# Selection among crystals that contain germanium by density

Target: density = 4.60 g/cm³ ± 0.30 g/cm³. Candidates: 13 crystals that contain germanium. Method: PBEsol in VASP, one candidate per run.

Known mean atomic mass of the candidates:

| candidate | structure | mean atomic mass (u) |
|---|---|---|
| ZrSi2GeO8 | P3 | 29 |
| BaSr2CdSiGe4 | Cm | 83 |
| Co3PtSi2Ge2 | Pm | 72 |
| Si2GeSnC | Cm | 52 |
| HfPtGe | half-Heusler | 149 |
| CoPd3Si2Ge2 | P4mm | 72 |
| Mo5Ge3 | I4/mcm | 87 |
| SrScFe4Ge4 | C2/m | 65 |
| HfGeN2 | C2/m | 70 |
| Ge2CN4 | Aea2 | 30 |
| ZnGeO2 | P4/nmm | 43 |
| GaFe6Ge2 | P-62m | 61 |
| HfGeO4 | P4/mmm | 53 |

The choice is guided by earlier results for crystals that contain germanium, in which a higher mean atomic mass was mostly accompanied by a higher density.

Calculation begins with Mo5Ge3, which gives 9.77 g/cm³. Since the value lies above the target, Ge2CN4 is chosen for its lower mean atomic mass of 30 u. It yields 3.41 g/cm³. A straight line through the last two results puts the target at a mean atomic mass of about 41 u. Of the crystals left, ZnGeO2 comes nearest, with 43 u, and gives 4.84 g/cm³. With this result the crystal matches the target of 4.60 g/cm³ within the tolerance, and the search stops.